Using PET-OMat-S in UPET 0.3.1, we searched for the strain along [0001] under uniaxial stress that brings the volume per atom of SiC (P6_3mc) to 10.352 Å³, with a tolerance of 0.020 Å³. The calculations could only be carried out at -1.5, 0, +1.5 and +3 %, so the answer has to be read from these settings.

A first run at 0 % yielded 10.485 Å³.

The value obtained so far was too high, and since stretching a crystal usually gives it more volume, the search moved to -1.5 %, which gave 10.356 Å³. That is close enough to the target of 10.352 Å³, and no further runs were needed.